Screening crystals of space group I-42d for a target band gap

Which of 10 crystals of space group I-42d has a band gap of 2.66 eV, within 0.10 eV? The band gap is calculated for one candidate at a time with LDA in SIESTA. Previous calculations give the following formation energies for the candidates.

```
candidate  formation energy (eV/atom)
CdSiSb2                          0.13
SiSnAs2                          0.09
SiS2                            -0.87
LiAlTe2                         -0.69
NaBO2                           -2.62
Al2CO                           -1.41
ScCuSe2                         -0.91
NaAlSe2                         -1.08
LiAlSe2                         -1.12
Mg2TeS                          -1.20
```

For crystals of space group I-42d, previous results indicate that the band gap is mostly smaller where the formation energy is higher. The choice of candidates is guided accordingly. For the first candidate, SiS2, the band gap comes out as 2.30 eV. Since the value falls short of the target, the next candidate has a lower formation energy. This is LiAlSe2 (-1.12 eV/atom), which yields 2.95 eV. A linear estimate places the target at a formation energy of about -1.01 eV/atom. The closest remaining choice, NaAlSe2 with -1.08 eV/atom, returns 2.60 eV. This is the crystal that was sought, and the search ends here.